Calculations with PBEsol in the unnamed code are performed on one candidate at a time to find which of 11 crystals of two elements has a maximum zone-centre phonon frequency without LO shift of 266 cm⁻¹, within 10 cm⁻¹.

Values of the mean nearest-neighbour distance are available from earlier calculations for all candidates and are collected in the table below.

```
candidate     structure  mean nearest-neighbour distance (Å)
PtGe          NiAs type                               2.5809
Na3Sb          P6_3/mmc                               3.1051
NbGe2            I4/mmm                               2.7534
Al7Ni            I4/mmm                               2.6959
ZrS2           fluorite                               2.6796
LiAu5             F-43m                               2.8477
Al2Ir             P-62m                               2.5693
In2Ir            I4/mcm                               2.7750
Li3Pd        Cu3Au type                               2.7192
In2Ag      antifluorite                               2.8433
RhW              P4/mmm                               2.7253
```

For crystals of two elements, it is known from earlier results that the maximum zone-centre phonon frequency without LO shift is mostly lower where the mean nearest-neighbour distance is larger. This relation served as a guide in the search.

The first candidate is Al2Ir, for which a maximum zone-centre phonon frequency without LO shift of 436 cm⁻¹ is obtained. To lower the result, a crystal with a larger mean nearest-neighbour distance is selected: In2Ag (2.8433 Å). Its calculation yields 132 cm⁻¹. A straight-line estimate through the latest two results gives a mean nearest-neighbour distance of about 2.7225 Å. Of the candidates not yet calculated, RhW lies nearest, at 2.7253 Å, and yields 184 cm⁻¹. To raise the result, a crystal with a smaller mean nearest-neighbour distance is selected: ZrS2 (2.6796 Å). Its calculation yields 262 cm⁻¹. This crystal is therefore the one that was sought, and the search was concluded after four runs.